Adjusting the thickness of a film with (100) faces to reach a target mean nearest-neighbour distance in Ti2N (rutile)

Using PET-OMAD-S in UPET, I searched for the thickness of a film with (100) faces at which the mean nearest-neighbour distance of Ti2N (rutile) equals 2.0435 Å, within a tolerance of 0.0020 Å. Only the settings 4.9, 7.4, 9.8 and 12.3 Å can be run, and no values in between.

At 4.9 Å, the first calculation gave 2.0055 Å. 9.8 Å was tried next, because the first run, made at the end of the range of settings, gave a value that was too low and left candidates on one side only. It gave 2.0372 Å. The value moved toward the target without reaching it. Continuing in the same direction, the run at 12.3 Å gave 2.0422 Å. As this is within the tolerance, no further runs were needed. The search took three runs in total.

The runs described above are listed below in the order in which they were made.

| thickness (Å) | mean nearest-neighbour distance (Å) |
|---|---|
| 4.9 | 2.0055 |
| 9.8 | 2.0372 |
| 12.3 | 2.0422 |